The aim is to find the biaxial strain in the (001) plane at which the minimum direct gap of Zn2TeS (P-4m2) reaches 0.873 eV, within 0.007 eV. This is determined with PBEsol calculations in VASP. Runs are available at -1.5, 0, +1.5 and +3 % and at no intermediate or further settings.

The run at 0 % is the first and gives 0.891 eV. Because the value is too high and one point does not give the direction, the next run is at +3 %. The result is 0.949 eV.

The straight line through the two most recent results crosses the target at about −0.9 %. At −1.5 %, the nearest setting available, the result is 0.858 eV. Neither −1.5 % nor 0 % gives a result within the tolerance, although 0.873 eV lies between the two, and no setting lies between them. Of the two, −1.5 % is closer, with 0.858 eV. A linear estimate puts the target at about −0.8 %.